A wanted maximum zone-centre phonon frequency without LO shift among crystals of space group Pmm2 that contain phosphorus: work so far

I have 11 crystals of space group Pmm2 that contain phosphorus to choose from, and I want one with a maximum zone-centre phonon frequency without LO shift of 293.6 cm⁻¹ within 5.0 cm⁻¹. I compute the maximum zone-centre phonon frequency without LO shift for one candidate at a time, with r2SCAN in the unnamed code.

I start from earlier calculations, which give the volume per atom for every candidate:

```
candidate,volume per atom (Å³)
Ga6Sb3AsP2,24.75
Ga4SbAs2P,23.48
AlGaIn2AsP3,23.54
Al6Sb5P,27.78
GaIn5SbP5,26.18
Al2In2P3N,19.96
In6Sb3AsP2,30.71
Al3InAsP3,22.32
GaIn5BiP5,26.60
GaIn5AsP5,25.22
Al5InP6,21.32
```

Earlier results for crystals of space group Pmm2 that contain phosphorus indicate that the maximum zone-centre phonon frequency without LO shift tends to be lower when the volume per atom is larger, so I chose candidates with this in mind. Starting with GaIn5SbP5, I get 334.6 cm⁻¹ for the maximum zone-centre phonon frequency without LO shift. Above target, so the next candidate is Al6Sb5P, with a larger volume per atom of 27.78 Å³. It gives 401.9 cm⁻¹. The result for Al6Sb5P moved away from the target, against the rule of thumb, so the volume per atom is not all that counts. I continue the search. Since the result is too high, I moved to In6Sb3AsP2, whose volume per atom is larger at 30.71 Å³. The result is 290.4 cm⁻¹. I therefore ended the search here, since this is the crystal I set out to find.